### Search over pressure for a target minimum direct gap of SiGe2SnO8 (P3)

Calculations with PBE in Quantum ESPRESSO 7.5 are used to find the pressure at which the minimum direct gap of SiGe2SnO8 (P3) comes to 3.28 eV, within 0.01 eV. Runs are possible at 0, 5, 10 and 15 GPa and at no other settings.

A first run was made at 0 GPa, giving 3.04 eV. Since the first run, at an extreme setting, gave a value that was too low, the settings on one side only are left. The next run is made with 10 GPa, giving 3.28 eV. As the target is reached within the tolerance, the search is stopped. Two runs were made in all.